Among 12 crystals that contain tungsten, a crystal with a mean nearest-neighbour distance of 2.361 Å, within 0.020 Å, is sought. The candidates are calculated individually with PBE in VASP 6.6.1.

The table below gives the known mean atomic mass for every candidate.

| candidate | structure | mean atomic mass (u) |
|---|---|---|
| WMoN2 | P4/mmm | 76.95 |
| Al3Cu3WMo | Pmm2 | 68.92 |
| ZrWN2 | Imm2 | 75.77 |
| W2MoSi6 | Immm | 70.24 |
| PtWGe | I4mm | 150.52 |
| ReW3 | R-3m | 184.43 |
| WS3 | ReO3 type | 70.00 |
| LiW | Pmma | 95.39 |
| Ta2WCN2 | Amm2 | 97.63 |
| ZrWO4 | P2/c | 56.51 |
| ZrWN2O2 | Pc | 55.85 |
| WSe3 | Pbca | 105.19 |

In earlier results for crystals that contain tungsten, the mean atomic mass and the mean nearest-neighbour distance mostly rise together, so that a higher mean atomic mass tends to accompany a larger mean nearest-neighbour distance. This informs the choice of candidate.

1. The first candidate is WMoN2, with a mean nearest-neighbour distance of 2.166 Å.
2. Being too low, the last result points to a higher mean atomic mass. WSe3, with 105.19 u, is calculated next and gives 2.367 Å.

Since the value is sufficiently close to the target of 2.361 Å, this is the crystal that was being looked for. The search required two runs.